The aim of this search is to find which of 11 crystals of space group Amm2 has a band gap of 3.29 eV, within 0.10 eV. The band gap is calculated with HSEsol in VASP 6.6.1 for one candidate at a time. All structures entering these calculations had previously been relaxed with PBEsol.

For all candidates the mean atomic mass is available in advance, as shown below.

```
candidate	mean atomic mass (u)
Zr2HfTiS8	55.44
Zr2HfTiO8	44.73
HfTiPb2O6	73.68
CaZr2PbO6	52.57
Sr2HfTiO6	49.76
KLaZr2O6	45.64
Sr2TiSnO6	43.78
Y3BiSe2O4	69.76
SrTiO3	36.70
Sr2ZrPbO6	56.97
Zr2HfTiSe8	86.71
```

Earlier results suggest a useful rule for crystals of space group Amm2: where the mean atomic mass is higher, the band gap is mostly smaller. The search followed this rule in choosing candidates. For Y3BiSe2O4, the first candidate, the band gap is 2.54 eV. Since the result lies below the target, the next candidate should have a lower mean atomic mass. This is Zr2HfTiS8, with 55.44 u, and its calculation gives 1.66 eV. The result for Zr2HfTiS8 moved away from the target, contrary to the rule of thumb, which shows that the mean atomic mass is not the only factor. The search nevertheless continues. With the result too low, SrTiO3 is chosen next for its lower mean atomic mass of 36.70 u. It gives 3.27 eV. With this result the search is complete: this crystal is the one that was looked for, and it took three runs to find it.